# ZnCdO2 (P3m1): the thickness of a film with (11-20) faces required for a given electron affinity

Calculations with PBEsol in CP2K were used to find the thickness of a film with (11-20) faces at which ZnCdO2 (P3m1) has an electron affinity of 4.74 eV, within 0.02 eV. Only 5.1, 6.8, 8.4 and 10.1 Å are available as settings for these runs.

First, a run at 6.8 Å was made, giving 5.00 eV. Too high a value was obtained, and one run does not show which way to go. A second run at 8.4 Å gave 5.07 eV. Going in the other direction, a run at 5.1 Å was made, giving 4.75 eV. With this result the target of 4.74 eV is reached within the tolerance, and the search was ended after three runs.

All runs described above are listed below in the order in which they were made.

| thickness (Å) | electron affinity (eV) |
|---|---|
| 6.8 | 5.00 |
| 8.4 | 5.07 |
| 5.1 | 4.75 |